### Finding the pressure that sets the lattice parameter c of ScB2 (P6/mmm)

For ScB2 (P6/mmm) we seek the pressure that brings its lattice parameter c to 3.504 Å, allowing a tolerance of 0.004 Å. The calculations are run with r2SCAN in GPAW. The calculations can be carried out only at the following settings: 0, 3, 6 and 12 GPa.

The opening run is made at 0 GPa, and it returns 3.526 Å. Our value is too high at this stage. Since pressure usually shortens the lattice parameters, the next setting to try is 6 GPa, and it gives 3.486 Å.

A linear estimate from the last two runs puts the target at roughly 3.3 GPa. The nearest setting we can use is 3 GPa, and there the result is 3.505 Å. This is within the tolerance, so the search stops here.